The aim is to find, among 13 crystals that contain indium, one with a band gap of 1.109 eV (tolerance 0.060 eV). Each candidate is calculated in turn with WC in Quantum ESPRESSO 7.5. Prior to these runs, each structure was relaxed with PBEsol.

Each candidate with its known mean atomic mass:

```json
[
  {"candidate": "Ga3InSb4 (P-4m2)", "mean atomic mass (u)": 101.4},
  {"candidate": "Sc3In2N5 (R-3m)", "mean atomic mass (u)": 43.5},
  {"candidate": "YScInN3 (Imm2)", "mean atomic mass (u)": 48.5},
  {"candidate": "Sc2AlIn3N6 (P31m)", "mean atomic mass (u)": 45.4},
  {"candidate": "InAlSb2 (R3m)", "mean atomic mass (u)": 96.3},
  {"candidate": "ScAlIn2O6 (R-3)", "mean atomic mass (u)": 39.8},
  {"candidate": "GaInSbP (R3m)", "mean atomic mass (u)": 84.3},
  {"candidate": "In2Ni3S2 (R-3m)", "mean atomic mass (u)": 67.1},
  {"candidate": "In2SbAs (P-4m2)", "mean atomic mass (u)": 106.6},
  {"candidate": "In2AsP (P-4m2)", "mean atomic mass (u)": 83.9},
  {"candidate": "YGa4InN6 (P3m1)", "mean atomic mass (u)": 47.2},
  {"candidate": "Y2Sc2InN5 (R3m)", "mean atomic mass (u)": 45.3},
  {"candidate": "ScGaIn2N4 (P-42m)", "mean atomic mass (u)": 50.0}
]
```

Following earlier results for crystals that contain indium, in which a higher mean atomic mass mostly came with a smaller band gap, the choice is made accordingly.

The first candidate is Y2Sc2InN5, with a band gap of 0.527 eV. Below the target, hence ScAlIn2O6 next, whose mean atomic mass of 39.8 u is lower. Result: 2.332 eV. The last two results, joined by a straight line, suggest a mean atomic mass of roughly 43.5 u. The remaining candidate nearest to it, Sc3In2N5 at 43.5 u, yields 1.143 eV. The result is within tolerance, so this is the crystal sought, and the search ends after three runs.